The task: find the biaxial strain in the (001) plane at which SrTiO3 (I4/m) has an in-plane stress of -1.94 GPa, give or take 0.20 GPa. Each trial is a PET-OMAD-S calculation run in UPET. Keep in mind that results can be obtained for -2, -1, +1 and +2 % only, so those are the settings we can check.

At +2 %, the first calculation gives 1.85 GPa. The current value is too high, and more stretching needs more tensile stress. Both together point to -1 % as the next setting. Running it gives -0.94 GPa. A linear estimate from the last two runs puts the target at roughly -2.1 %. The nearest setting we can use is -2 %, which gives -2.08 GPa. We are within the tolerance now, and the search stops.